The task is to find, among 14 crystals of space group Cm, a crystal whose band gap is 2.4 eV, with a tolerance of 0.1 eV. Each candidate is calculated in turn using revPBE in GPAW 26.7.0. The calculations use structures that had previously been relaxed with PBE.

The candidates, with their known mean atomic mass, are listed in the following table.

```
candidate    mean atomic mass (u)
MgMnSe2                     59.30
Ti2SnPb3O9                  65.34
TaNb5W6                    145.71
Sc2Ge2Te5                   97.02
AlGaIn3P5                   59.60
Cd4TeSe2S                   95.91
In2SiGeO7                   40.21
K4AgAuBiSb                  99.00
AlGaIn2O6                   42.23
LaYTa2S8                    70.52
AlIn3As2P2                  72.90
Si3Ge4Sn3                   73.09
AlGa2InP4                   50.64
AlGa3Sb2As2                 78.69
```

The choice is guided by earlier results for crystals of space group Cm, in which those with a higher mean atomic mass mostly have a smaller band gap. First, Ti2SnPb3O9 is calculated, giving 2.2 eV. That is too low, so the next candidate is a crystal with a lower mean atomic mass: MgMnSe2, whose mean atomic mass is 59.30 u. It gives 1.0 eV. With MgMnSe2 the value moved in the wrong direction, which shows that mean atomic mass does not decide everything. The search continues. Since the value falls short of the target, the next candidate should have a lower mean atomic mass. This is AlGaIn2O6, at 42.23 u, which yields 1.5 eV. Since the value falls short of the target, the next candidate should have a lower mean atomic mass. This is In2SiGeO7, at 40.21 u, which yields 2.4 eV. This crystal meets the requirement, and the search is complete.